**Search among crystals of the Cu3Au type for a target shear modulus**

Runs with PET-MAD-S 1.6 in UPET are used to find a crystal with a shear modulus of 76.0 GPa, within 5.0 GPa. There are 15 crystals of the Cu3Au type to choose from, and they are calculated one at a time. The volume per atom of each candidate is known from earlier calculations. The table lists these values.

| candidate | volume per atom (Å³) |
|---|---|
| TaIr3 | 14.87 |
| Au3Pd | 17.08 |
| Al3Ir | 14.21 |
| Cu3Pt | 12.51 |
| NaCd3 | 22.72 |
| LaPd3 | 18.50 |
| ZnPt3 | 14.77 |
| TiAl3 | 15.51 |
| CuIr3 | 13.80 |
| Cu3Pd | 12.36 |
| Ag3Pd | 16.74 |
| NbRh3 | 14.46 |
| Al3Cu | 14.51 |
| AgSn3 | 24.42 |
| AgPt3 | 15.67 |

Within crystals of the Cu3Au type, the shear modulus is mostly lower where the volume per atom is larger. This rule from earlier results directs the search.

The search starts with AgSn3. The result is 8.2 GPa. Too low a value calls for a smaller volume per atom. The next candidate is LaPd3, at 18.50 Å³. The result is 43.7 GPa. A linear estimate from the last two results gives a volume per atom of about 13.11 Å³. The closest remaining candidate is Cu3Pt, with 12.51 Å³. Its result is 73.2 GPa. The result matches the target of 76.0 GPa within the tolerance. The search ends with this crystal.